We seek the share of Si replaced by C at which Si3Ge5 (P-43m) has a mean nearest-neighbour distance of 2.183 Å, to within 0.020 Å, and we use PBE in VASP to find it. The setting must come from the list 0, 33.3, 66.7 and 100 %, as these are the only values at which a run is possible.

The first run, at 100 %, gives 2.104 Å. With the first run at the outermost setting and its value too low, all remaining settings lie on a single side. The calculation therefore continues with 33.3 %, which yields 2.235 Å. A linear estimate from the last two runs places the target near 60 %. We run at 66.7 %, the closest available setting, and obtain 2.177 Å. The result is close enough to the target of 2.183 Å, so no further run is needed.